## Matching a required mean nearest-neighbour distance within a set of crystals of four elements

This search looked for a crystal among 14 crystals of four elements whose mean nearest-neighbour distance was 1.93 Å to within 0.03 Å. Each candidate was calculated separately with LDA in VASP.

The table below gives the known mean atomic mass of each candidate.

```json
[
  {"candidate": "Ba2ZrTiO6 (P4/mmm)", "mean atomic mass (u)": 50.97},
  {"candidate": "SrCaSn2O6 (Pmma)", "mean atomic mass (u)": 46.11},
  {"candidate": "Ba2HfTiO6 (P4/mmm)", "mean atomic mass (u)": 59.70},
  {"candidate": "Cd2Hg2SeS3 (Pmm2)", "mean atomic mass (u)": 100.14},
  {"candidate": "HfSnSeS3 (Cm)", "mean atomic mass (u)": 78.73},
  {"candidate": "CaMoS2Cl (I-4m2)", "mean atomic mass (u)": 47.12},
  {"candidate": "SrGaSiH (P3m1)", "mean atomic mass (u)": 46.61},
  {"candidate": "PdIr3Si3Ge (Pm)", "mean atomic mass (u)": 105.00},
  {"candidate": "BaSrNb2O6 (P4/mmm)", "mean atomic mass (u)": 50.68},
  {"candidate": "MnNi3B2C2 (P-6m2)", "mean atomic mass (u)": 34.58},
  {"candidate": "RbLiPb2Cl6 (P4/mmm)", "mean atomic mass (u)": 71.95},
  {"candidate": "AlInAsP (R3m)", "mean atomic mass (u)": 61.92},
  {"candidate": "TaAlCoAg (F-43m)", "mean atomic mass (u)": 93.68},
  {"candidate": "V4ZnCdO8 (F-43m)", "mean atomic mass (u)": 36.40}
]
```

In earlier results for crystals of four elements, a larger mean nearest-neighbour distance was mostly found where the mean atomic mass was higher. This trend guided the search. The first candidate was BaSrNb2O6, with a mean nearest-neighbour distance of 2.17 Å. To bring the value down toward the target, MnNi3B2C2 was taken next for its lower mean atomic mass of 34.58 u. The result was 1.87 Å. The last two results, joined by a straight line, suggested a mean atomic mass of about 37.80 u. The next run was therefore for V4ZnCdO8, at 36.40 u, and gave 1.95 Å. Its result lay close enough to the target of 1.93 Å, so this was the crystal that was looked for.